**Dependence of the volume per atom of GaInO3 (Cm) on strain along [010] under uniaxial stress**

For GaInO3 (Cm), the aim is a volume per atom of 12.651 Å³ within 0.020 Å³, reached by varying the strain along [010] under uniaxial stress. The runs use PBE+D3 in CP2K 2026.2. Runs can be carried out at -3, -1.5, 0, +1.5 and +3 %, and at no other setting.

At 0 %, the initial run gives 12.453 Å³. It is known that stretching a crystal usually gives it more volume. As the result so far is too low, the search moves to +3 %, where the value is 12.641 Å³. This satisfies the tolerance, which concludes the search.